Which of these 17 films with (010) faces has an ionisation energy of 5.00 eV, within 0.10 eV? To find out, I calculate the ionisation energy for one candidate at a time with PBE in VASP 6.6.1. The crystal structures were relaxed beforehand with a different method, PBEsol. From earlier calculations, the band gap of each candidate is already known. Here they are:

| candidate | crystal structure | film | band gap (eV) |
|---|---|---|---|
| ZnCdHgTe3(010) | Imm2 | 4.5 Å | 1.57 |
| Li2AlGaO4(010) | C2/m | 5.7 Å | 3.07 |
| AlIn2SbP2(010) | Imm2 | 8.5 Å | 0.60 |
| Si3Sn(010) | Fmm2 | 9.6 Å, H-capped | 0.75 |
| Pb6Te3Se2S(010) | C2/m | 13.2 Å | 0.73 |
| Au2O3(010) | Fdd2 | 9.6 Å | 0.23 |
| ZnCdSe2(010) | Cm | 10.3 Å | 1.65 |
| Y4InN5(010) | Immm | 9.7 Å | 0.81 |
| TaAlO4(010) | Pbcn | 16.9 Å | 3.32 |
| Si2N2O(010) | – | 8 Å, N at the surface | 3.04 |
| AlGaIn2As4(010) | Cm | 10.4 Å | 0.82 |
| HfTiO4(010) | P2_12_12 | 10.2 Å | 2.88 |
| ZnCd2SeS2(010) | Imm2 | 12.2 Å | 1.51 |
| SiO2(010) | Pna2_1 | 7.1 Å | 3.64 |
| Si4GeSn(010) | Imm2 | 8.0 Å, H-capped | 0.87 |
| GeSn4Te2S3(010) | R3m | 8.3 Å | 0.81 |
| Si5Ge(010) | Imm2 | 11.6 Å, H-capped | 0.95 |

In earlier results for films with (010) faces, the ones with a larger band gap were mostly also the ones with a higher ionisation energy, and that guided the order of the search. The first calculation, for ZnCd2SeS2(010), gave 5.70 eV. The value is too high, so the next choice was AlGaIn2As4(010), whose band gap is smaller at 0.82 eV. It came out at 4.98 eV. Since that is close enough to 5.00 eV, this crystal is the one the search was meant to find, and the search ends after two runs.